## Candidates for a given band gap from crystals of four elements

We look for a crystal among 14 crystals of four elements whose band gap is 4.254 eV, to within 0.200 eV. Each candidate is calculated in turn, using r2SCAN+rVV10 in VASP 6.6.1. All calculations start from structures that PBEsol had already relaxed.

Below, the candidates are listed with their known mean atomic mass.

```
candidate   structure  mean atomic mass (u)
MnFeCo3Ni3      P-4m2                  58.0
Sr2ScTaO6        Pmm2                  49.7
Sr2HfSnO6      P4/mcc                  56.8
Ga3SbAsP         P3m1                  72.8
BaSr2Ti3O9     P4/mmm                  40.0
Sc2SiGeO7          Cm                  27.5
Zr2HfTiO8       P-4m2                  44.7
PdPtSiGe           Pm                 100.6
Al4FeHgS8       F-43m                  44.3
YScGaN3          Imm2                  40.9
MnCoNiPt         P4mm                  91.9
Pd2PtSnTe4         Pm                 129.6
LaScAl2O6        Imm2                  33.4
AuAsP2S7           C2                  50.8
```

The choice of candidates follows a trend seen in earlier results for crystals of four elements. In these, a higher mean atomic mass usually comes with a smaller band gap.

The search begins with MnCoNiPt, which gives a band gap of 0.000 eV. The value is below the target. The next candidate needs a lower mean atomic mass. Sc2SiGeO7 has 27.5 u and gives 5.102 eV. A straight line through the last two results puts the target at a mean atomic mass of about 38.2 u. Of the crystals left, BaSr2Ti3O9 comes nearest with 40.0 u, and it gives 2.255 eV. From a linear estimate through the last two points, the target lies at a mean atomic mass of about 31.2 u. LaScAl2O6, at 33.4 u, comes closest and returns 4.231 eV. This matches the target of 4.254 eV within the tolerance. It is the crystal that was sought.